## The biaxial strain in the (010) plane at which Al3GaO6 (Cm) reaches a given minimum direct gap

For Al3GaO6 (Cm), the question is which biaxial strain in the (010) plane brings the minimum direct gap to 3.55 eV, within 0.03 eV. Runs with PBE in the unnamed code settle it. We are restricted to the settings 0, +1.5, +3 and +4.5 %, since these are the only ones for which calculations can be run.

The search starts at 0 %, where the calculation gives 3.91 eV. The first run used a setting at one end of the available range, and its value came out too high. Only the settings on one side of it therefore remain, and the next is +3 %, which gives 3.55 eV. With this result inside the tolerance, the search is complete. It took two runs.